We want to find the biaxial strain in the (001) plane at which Mg2ScTa (Pmm2) has a volume per atom of 19.385 Å³, with a tolerance of 0.030 Å³. To do this, we run LDA calculations in SIESTA at several settings. Keep in mind that the search is limited to the settings 0, +0.8, +1.6 and +2.4 %, because runs can only be carried out at these.

Our first calculation is at +0.8 %. The result is 19.523 Å³.

The result so far is too high. Since stretching a crystal usually gives it more volume, the next setting should lie on the side that corrects this, so we ran 0 %, which gave 19.376 Å³. This result meets the target within the tolerance, so we stopped the search at this point.